Which of 10 crystals that contain niobium has a formation energy of −0.812 eV/atom, within 0.030 eV/atom? The formation energy is calculated one candidate at a time with PET-OMat-S in UPET 0.3.1. The mean nearest-neighbour distance of each candidate is known from earlier calculations:

```
candidate,structure,mean nearest-neighbour distance (Å)
TiNbMoN3,Imm2,2.12
TiNb3C2N2,R3m,2.19
TiNbS4,I4_1/a,2.36
Ta2Nb2CN2,Pmm2,2.18
Nb2Co3Ni,P6_3/mmc,2.50
Nb5Mn5Si6,P31m,2.49
Ti3NbN4,P4/mmm,2.11
NbW2Si5Ge,Cm,2.64
TaNb3N4,R-3m,2.21
NbAl2Co8W,P3m1,2.43
```

The choice is guided by earlier results for crystals that contain niobium. In these, the formation energy is mostly higher where the mean nearest-neighbour distance is larger. The search begins with Ta2Nb2CN2. The calculated formation energy is −0.844 eV/atom. To bring the value up, a crystal with a larger mean nearest-neighbour distance is chosen. This is TaNb3N4 (2.21 Å), which gives −0.909 eV/atom. TaNb3N4 did not follow the expected trend. Its result moved away from the target, so the mean nearest-neighbour distance does not explain everything. The search continues. To bring the value up, a crystal with a larger mean nearest-neighbour distance is chosen. This is TiNbS4 (2.36 Å), which gives −0.826 eV/atom. This is the crystal sought. The search ends after three runs.